### Matching a target Young's modulus within a set of crystals of space group R3m that contain phosphorus

This page tracks a search through 13 crystals of space group R3m that contain phosphorus for a Young's modulus of 76.7 GPa within 3.0 GPa, with each candidate calculated separately in UPET at the PET-MAD-S 1.6 level. We start from the mean nearest-neighbour distance of each candidate, which earlier calculations provide, as shown in the following table.

| candidate | mean nearest-neighbour distance (Å) |
|---|---|
| Al4In4SbAs3P4 | 2.45 |
| CdPbP2 | 2.57 |
| AlIn4As2P3 | 2.52 |
| Al7As5P2 | 2.42 |
| Al5Sb2P3 | 2.43 |
| ZnGeAsP | 2.34 |
| Al3In2As2P3 | 2.42 |
| GaIn6P7 | 2.51 |
| InBSbP | 2.19 |
| AlIn4As4P | 2.56 |
| InBPN | 1.81 |
| InBP2 | 2.13 |
| Al3B2As2P3 | 2.18 |

To pick candidates, we rely on what earlier results for crystals of space group R3m that contain phosphorus show: those with a larger mean nearest-neighbour distance mostly have a lower Young's modulus.

A first calculation for Al4In4SbAs3P4 gives a Young's modulus of 82.2 GPa.

The target lies below this value. The next crystal should have a larger mean nearest-neighbour distance, and GaIn6P7, at 2.51 Å, is chosen. Its result is 81.7 GPa.

Because the result is too high, we choose AlIn4As4P next, whose mean nearest-neighbour distance of 2.56 Å is larger. Its value is 72.6 GPa.

Fitting a straight line through the two most recent results gives a mean nearest-neighbour distance of about 2.54 Å, and the nearest remaining candidate, AlIn4As2P3 at 2.52 Å, yields 78.4 GPa.

This crystal meets the tolerance, and the search closes after four runs.